What strain along [111] under uniaxial stress brings the minimum direct gap of AlAs (zinc blende) to 1.629 eV? We accept anything within 0.005 eV and find it with PBE calculations in Quantum ESPRESSO. The list of possible settings is short: -3, -2, -1 and 0 %. Nothing outside that list can be run.

First we try 0 %. The result is 1.734 eV. Starting at the edge of the available settings gave a value above what we want. Nothing lies past that edge, so the search can only continue inward, with -2 %. That run gives 1.678 eV.

The linear estimate from the last two runs is about -3.7 %. We take -3 %, the nearest setting we have, which gives 1.631 eV. Close enough, so no further runs are needed.